# Progress report: searching crystals that contain antimony for a chosen elastic constant C11

Among 9 crystals that contain antimony, we want one with an elastic constant C11 of 204.48 GPa, accepting a deviation of up to 6.00 GPa. The candidates are run one by one with MACE-MPA-0 in MACE.

Below are the values of formation energy for all candidates, as obtained in earlier calculations.

| candidate | structure | formation energy (eV/atom) |
|---|---|---|
| Sn2Sb2O7 | Fd-3m | -1.531 |
| ScSb | rock salt | -0.939 |
| Mg4InSb | R-3m | -0.152 |
| CaZn2SbAs | P3m1 | -0.540 |
| ScNiSb | half-Heusler | -0.906 |
| MnCu3Sb2 | P4mm | 0.050 |
| In4SbP3 | I-42m | -0.182 |
| GaIn2Sb3 | P3m1 | -0.120 |
| Mg3Si2GeSb6 | P31m | 0.034 |

Earlier results for crystals that contain antimony show that those with a higher formation energy mostly have a lower elastic constant C11. We use this to guide the choice of candidates.

The first candidate is GaIn2Sb3, and its elastic constant C11 comes out as 74.72 GPa. The result is below the target, which points to a crystal with a lower formation energy. Next is ScNiSb (-0.906 eV/atom), giving 208.47 GPa. This crystal is the one we were looking for, so the search stops here.